We searched 12 films that contain fluorine for one with an ionisation energy of 8.28 eV, within 0.10 eV, computing the ionisation energy of each candidate in turn with PBE in GPAW 26.7.0.

From earlier calculations, the candidates have the following values of mean nearest-neighbour distance.

```
candidate,crystal structure,film,mean nearest-neighbour distance (Å)
Sr2NF(11-20),–,"8 Å, F at the surface",2.445
BaCaF4(11-20),R-3m,6.3 Å,2.393
NaYF4(11-20),R-3m,3.9 Å,2.169
SrF2(311),fluorite,5.3 Å,2.320
Rb2SnF6(10-10),P-3m1,10.7 Å,2.199
KAlF4(100),I-4m2,14.6 Å,1.885
NaMnF4(001),P2_1/c,8.4 Å,1.927
K2TiF6(10-10),P-3m1,5.0 Å,2.087
SrMgF4(010),Cmc2_1,14.7 Å,2.071
MgF2(001),Pa-3,5.0 Å,1.941
Pb2ClOF(110),Cmme,5.3 Å,2.324
PdPtF8(100),C2,6.7 Å,1.908
```

Since films that contain fluorine with a larger mean nearest-neighbour distance have mostly shown a lower ionisation energy in earlier results, the candidates are chosen with this in mind.

1. For PdPtF8(100), the first candidate, the ionisation energy is 8.59 eV.
2. The value is above the target, and the next candidate therefore has a larger mean nearest-neighbour distance. For MgF2(001), with 1.941 Å, the result is 8.29 eV.

That is close enough to the target, 8.28 eV, and the search ends with this crystal after two runs.